This problem asks for the biaxial strain in the (001) plane that brings the volume per atom of SrCaTi2O6 (I-42m) to 11.57 Å³, within 0.02 Å³. Each run is a PBEsol calculation in VASP 6.6.1. Only the settings -1.6, -0.8, 0, +0.8 and +1.6 % are available for the runs.

Starting at 0 %, the calculation gives 11.45 Å³.

It is known that stretching a crystal usually gives it more volume. As the value so far is too low, the next setting lies on the side this indicates, and the run at +0.8 % gives 11.57 Å³. The target is thus met within the tolerance, and the search concludes after two runs.